**Screening crystals of two elements for a target minimum direct gap**

Calculations with PW91 in FLEUR were run on one candidate at a time to find which of 15 crystals of two elements had a minimum direct gap of 5.01 eV, within 0.20 eV. These calculations started from structures that had already been relaxed with PBE.

For each candidate, the mean atomic mass was known beforehand:

| candidate | structure | mean atomic mass (u) |
|---|---|---|
| GaN | rock salt | 41.87 |
| In2O3 | P-3m1 | 55.53 |
| Al2S3 | R-3c | 30.03 |
| YN | rock salt | 51.46 |
| SiO2 | rutile | 20.03 |
| Ga2O3 | C2/m | 37.49 |
| CdS | rock salt | 72.23 |
| GeTe | rock salt | 100.11 |
| SiGe | Pmma | 50.36 |
| Sc2O3 | R-3c | 27.58 |
| Si3N4 | P6_3/m | 20.04 |
| MgO | rock salt | 20.15 |
| Lu2O3 | P-3m1 | 79.59 |
| TiO2 | C2/m | 26.62 |
| CdSe2 | Pa-3 | 90.12 |

Among crystals of two elements, a higher mean atomic mass had mostly gone with a smaller minimum direct gap in earlier results, and the choice was guided by this.

For the first candidate, MgO, the calculated minimum direct gap was 4.49 eV. The result was below the target, so the next candidate had a lower mean atomic mass. This was SiO2 (20.03 u), which gave 5.06 eV. This crystal met the tolerance, and the search ended with it. In total, two runs were made.